The aim is to find the share of As replaced by P that gives Ga4InAs5 (I-4) a formation energy of -0.2829 eV/atom, within 0.0040 eV/atom. This is worked out with a series of calculations using PBEsol in Quantum ESPRESSO. Runs are possible at 0, 20, 60, 80 and 100 %, and at no other settings.

At 100 %, the first calculation comes out at -0.3608 eV/atom. The opening run sat at one end of the range of settings, and its value was too low. With only one direction left to explore, we move to 80 %, which produces -0.3440 eV/atom. Drawing a straight line through the last two results puts the target near 7 %. We take 0 %, the closest setting on offer, and get -0.2851 eV/atom. This meets the target of -0.2829 eV/atom within the tolerance, so no further runs are needed. In all, the search took three runs.